To find the thickness of a hydrogen-capped film with (110) faces at which SiGe (zinc blende) has a band gap of 0.90 eV (within 0.03 eV), I did a series of PBE runs with Quantum ESPRESSO 7.5. Bear in mind that the only settings available for runs are 5.9, 9.9, 13.9 and 17.8 Å.

The first run, at 9.9 Å, gave 1.12 eV. Too high, then, though from one point there's no telling which way to go. I therefore did a second run at 5.9 Å, which came out at 1.55 eV. That was the wrong direction. Going to the other side, at 13.9 Å, gave 0.97 eV. The last step helped but fell short, so the next run went further, to 17.8 Å. The result was 0.89 eV. That falls within the tolerance, so no further runs were needed.

I've listed every run below in the order it was carried out.

<table>
<tr><th>thickness (Å)</th><th>band gap (eV)</th></tr>
<tr><td>9.9</td><td>1.12</td></tr>
<tr><td>5.9</td><td>1.55</td></tr>
<tr><td>13.9</td><td>0.97</td></tr>
<tr><td>17.8</td><td>0.89</td></tr>
</table>